We look for the biaxial strain in the (001) plane that brings the density of MnFeCo3Ni3 (P-4m2) to 8.74 g/cm³, within 0.01 g/cm³, using r2SCAN calculations in VASP. Only the settings -3, -2, -1 and 0 % are available for calculation.

The search opens at 0 % with a result of 8.58 g/cm³.

So far the result is too low, and physics points the way: stretching a crystal usually lowers its density. The search therefore tries -2 % and obtains 8.74 g/cm³. This result lies close enough to the target of 8.74 g/cm³, and the search ends after two runs.